We searched for the biaxial strain in its plane that brings the film height of TiSeS (single layer) to 2.907 Å within 0.007 Å, using PBE in Quantum ESPRESSO 7.5. We can run at -2.4, -1.2, 0, +1.2 and +2.4 % and at no other setting.

At 0 %, the starting value is 2.961 Å.

Since the value is too high and one run leaves the direction open, we test +2.4 % and get 2.891 Å.

With the target between the values at 0 % and +2.4 %, a run at +1.2 % follows, giving 2.926 Å.

The search ends without a match. The target, 2.907 Å, lies between the results for the neighbouring settings +1.2 % and +2.4 %, yet both miss it by more than the tolerance. +2.4 % comes closest, at 2.891 Å. Linear interpolation puts the target near +1.9 %.